For Ru (hcp), the biaxial strain in the (10-10) plane was sought at which the calculated Fermi velocity equals 6.545 ×10⁵ m/s within 0.020 ×10⁵ m/s. All runs used PBEsol in FLEUR MaX-R8.1. All crystal structures were relaxed beforehand with r2SCAN. At -1.5, -0.75, 0, +0.75 and +1.5 %, and at no other setting, runs could be performed.

At +1.5 %, the initial value is 6.277 ×10⁵ m/s. The first run was made at one end of the available range, and its result was too low. Only settings on one side of it therefore remain, and the next run uses 0 %, which gives 6.463 ×10⁵ m/s. A linear estimate from the last two points puts the target near -0.66 %, so the next run is at -0.75 %, the closest available setting. It yields 6.554 ×10⁵ m/s. The result meets the target of 6.545 ×10⁵ m/s within the tolerance, which ends the search.